Here the search runs over crystals, not settings: 12 crystals that contain magnesium, each calculated in turn with SevenNet-l3i5+D3(BJ) in SevenNet 0.13.0, until one has a maximum zone-centre phonon frequency without LO shift of 738.9 cm⁻¹ within 20.0 cm⁻¹.

Here is the bulk modulus of each candidate, as found in earlier calculations.

| candidate | structure | bulk modulus (GPa) |
|---|---|---|
| Mg2GeSnO6 | Cc | 89 |
| Mg4Cd3Se3S4 | R3m | 53 |
| Li2MgSb2O7 | I4/mmm | 111 |
| Mg2TiGeO6 | Cc | 102 |
| Mg2TiSiO6 | R3 | 188 |
| Mg4ZnO5 | R-3m | 154 |
| MgScGaO4 | R3m | 156 |
| MgSn5O6 | Pmm2 | 36 |
| MgCdGe2O6 | R3 | 162 |
| Mg7HgSe2S6 | Cm | 56 |
| Mg2PCl | R3m | 53 |
| Mg2TiGeO6 | R3 | 175 |

Earlier results show a rule for crystals that contain magnesium: if the bulk modulus is higher, the maximum zone-centre phonon frequency without LO shift is mostly higher too. The choice follows this rule.

First comes Mg2TiGeO6 (R3): 693.3 cm⁻¹. Too low. We pick a crystal with a higher bulk modulus, Mg2TiSiO6 (188 GPa), and get 725.3 cm⁻¹. This is the crystal we were looking for.